I want to find, among 10 crystals that contain lithium, one with a band gap of 2.357 eV within 0.100 eV. Each candidate is calculated separately with PBE+rVV10L in VASP 6.6.1. For each candidate I already know the formation energy from earlier calculations:

```
candidate,formation energy (eV/atom)
Li2MnCoP2 (P-4m2),-0.67
LiTaO3 (R-3c),-2.76
Li4TiS4 (I-42m),-1.37
Li2TiCu2S4 (I-42m),-0.95
LiBiO3 (R-3c),-1.26
Li2TiCu2S4 (Cm),-1.00
CaLi4CdGe2 (R-3m),-0.33
CaLi4CdSi2 (R-3m),-0.21
CaLi4CdSn2 (R-3m),-0.40
LiNbO3 (R-3c),-2.51
```

Among crystals that contain lithium, a higher formation energy has mostly gone with a smaller band gap in earlier results, and this guides my choice.

My first choice is Li2TiCu2S4 (Cm), which gives 1.503 eV. Since that falls short, I pick Li4TiS4, with the lower formation energy of -1.37 eV/atom. Its result is 2.375 eV. This crystal is the answer, and I need no further candidates.